We search 16 crystals of space group P3m1 for a density of 6.742 g/cm³, allowing a tolerance of 0.300 g/cm³. Each candidate is treated individually with CP2K 2026.2 at the PBEsol level.

The mean atomic mass of each candidate, already known, is listed below.

| candidate | mean atomic mass (u) |
|---|---|
| Al5GaAs6 | 54.5 |
| Ge3Sn2Pb7 | 158.8 |
| ZrHf3Nb2N6 | 74.7 |
| Si5GeSn2 | 56.3 |
| BaZn2AsP | 74.8 |
| Nb2CN | 53.0 |
| InAuPdSn | 134.2 |
| Si3Sn | 50.7 |
| WMoSiGe | 95.1 |
| AlIn2AsP2 | 65.6 |
| Al3CuIr | 67.3 |
| ZnHgSe2 | 106.0 |
| SiPb | 117.6 |
| Ba3SrTaNbSe9 | 98.9 |
| Cd4Se3S | 89.8 |
| Al2GaN3 | 27.6 |

Among crystals of space group P3m1, previous calculations indicate that a higher mean atomic mass generally accompanies a higher density, and the selection is made accordingly.

The initial candidate, Si5GeSn2, returns a density of 3.843 g/cm³. This result is too low, so a crystal with a higher mean atomic mass is chosen next: Ba3SrTaNbSe9, with a mean atomic mass of 98.9 u. It gives 5.292 g/cm³. A linear estimate from the two most recent results suggests a mean atomic mass of approximately 141.5 u. The nearest remaining candidate is InAuPdSn, with 134.2 u, which yields 10.470 g/cm³. The linear estimate based on the preceding two results gives a mean atomic mass of roughly 108.8 u. We therefore calculate ZnHgSe2 (106.0 u), the closest remaining candidate, and obtain 6.767 g/cm³. This crystal is therefore the one sought, and the search ends after four runs.